At which pressure does the entropy at 298 K of WSi2 (I4/mmm) reach 21.49 J/(K·mol of atoms), within 0.08 J/(K·mol of atoms)? Calculations with PET-OMAD-S in UPET 0.3.1 answer this question. Calculations can only be run at 0, 2.5, 5 and 10 GPa.

The search begins at 0 GPa, which gives 22.12 J/(K·mol of atoms).

A value that is too high, from a first run at an extreme setting, leaves settings on one side only. Next in line was 2.5 GPa, which gave 21.71 J/(K·mol of atoms).

The last two runs, joined by a straight line, point to about 3.8 GPa. Taking the nearest setting, 5 GPa, gives 21.32 J/(K·mol of atoms).

Here no available setting meets the tolerance. The target of 21.49 J/(K·mol of atoms) falls between the results for the adjacent settings 2.5 GPa and 5 GPa. The closest result is 21.32 J/(K·mol of atoms), from 5 GPa. On a straight line between the two, the target would lie at about 3.9 GPa.